This experiment searches 11 crystals of three elements for a density of 4.221 g/cm³, allowing 0.200 g/cm³ either way. Each candidate is calculated separately with PBE, using VASP 6.6.1. The table gives the known mean atomic mass of all candidates.

| candidate | mean atomic mass (u) |
|---|---|
| Pr3MgH2 (R-3m) | 74.8 |
| Al2B2N (P-3m1) | 17.9 |
| CdSn2O3 (P6_3/mcm) | 66.3 |
| Re2GeSe3 (P4mm) | 113.7 |
| TaTl3Ag3 (R-3m) | 159.7 |
| Cu2BrCl (R-3m) | 60.6 |
| MnSiO (P4/nmm) | 33.0 |
| NaWSe3 (Cmmm) | 88.7 |
| GeSn2N2 (P-3m1) | 67.6 |
| Sr4HfO (P4/mmm) | 90.8 |
| CaZr3N2 (P6/mmm) | 57.0 |

Among crystals of three elements, a higher mean atomic mass has mostly gone together with a higher density in earlier results. The search uses this as a guide. CdSn2O3 is calculated first, and its density is 6.929 g/cm³. The result lies above the target, which points to a lower mean atomic mass. The next candidate is MnSiO, with 33.0 u, and it gives 4.213 g/cm³. With this the search is complete. This crystal meets the target of 4.221 g/cm³ within the tolerance.